Searching crystals of space group R-3m that contain oxygen for a target shear modulus

Using r2SCAN in the unnamed plane-wave code, we calculate the shear modulus of 10 crystals of space group R-3m that contain oxygen one by one until we find a value within 2.00 GPa of 39.70 GPa.

For each candidate we already have the formation energy from previous calculations, as listed here:

```
candidate    formation energy (eV/atom)
ScAuO2                            −2.44
AlGaAu2O4                         −1.70
KBiO2                             −1.37
AlGaCu2O4                         −1.89
InCuO2                            −1.33
GaCuO2                            −1.51
La4Zr3HfO14                       −3.82
La4ZrHf3O14                       −3.84
AlFeAu2O4                         −1.55
AlGaAg2O4                         −1.80
```

In earlier results for crystals of space group R-3m that contain oxygen, candidates with a higher formation energy mostly showed a lower shear modulus. That trend guides the selection here. Starting with GaCuO2, we obtain 66.58 GPa. That is above the target, so the next candidate should have a higher formation energy: InCuO2, whose formation energy is −1.33 eV/atom. It gives 39.67 GPa. That meets the requirement, and this crystal is the one the search was after. The search took two runs.